Selecting one of the crystals that contain sulfur by its minimum direct gap

A crystal with a minimum direct gap of 1.83 eV, within 0.08 eV, is sought among 14 crystals that contain sulfur. One candidate at a time is calculated with HSE06@PBE in GPAW 26.7.0. The structures were not relaxed with the method used here but with PBEsol. The mean atomic mass is available for all candidates and appears in the following table.

```
candidate   structure  mean atomic mass (u)
Zn2CdSe2S       I-4m2                  72.2
Na5LiS6          Amm2                  26.2
AlInS3       P6_3/mmc                  47.6
Mg6SO5           P2/m                  21.5
Zn3CdS4            Pm                  54.6
Zn5PbSe4S2         Cm                  76.2
Al2In2S5O          C2                  46.0
KCSN             Pbcm                  24.3
NbTl3Se2S2       Fmm2                 116.0
Zn2TeS          P-4m2                  72.6
Ag5SbS4        Cmc2_1                  78.9
Cd2HgSeS2        Imm2                  94.8
SrSnS3           Pnma                  60.5
In2HgS4           I-4                  79.8
```

Among crystals that contain sulfur, a higher mean atomic mass mostly goes with a smaller minimum direct gap. This is known from earlier results. We use it to choose the next candidate.

Candidate 1 is Mg6SO5. Its minimum direct gap is 3.21 eV. Since the value is too high, SrSnS3 is taken next for its higher mean atomic mass of 60.5 u. The result is 1.78 eV. This crystal is the one that was sought. Its value matches the target of 1.83 eV within the tolerance.